## MgB2H8 (P4_2nm): setting the effective hole mass by biaxial strain in the (100) plane

The question is which biaxial strain in the (100) plane brings the effective hole mass of MgB2H8 (P4_2nm) to 1.841 mₑ, within 0.007 mₑ. Calculations with r2SCAN in VASP answer it. The available settings are -0.5, 0, +0.5 and +1 %. No others can be run.

First setting: 0 %. Result: 1.921 mₑ. Too high. A probe at +1 % is needed to find the direction. It yields 1.841 mₑ. This matches the target within the tolerance. The search ends here.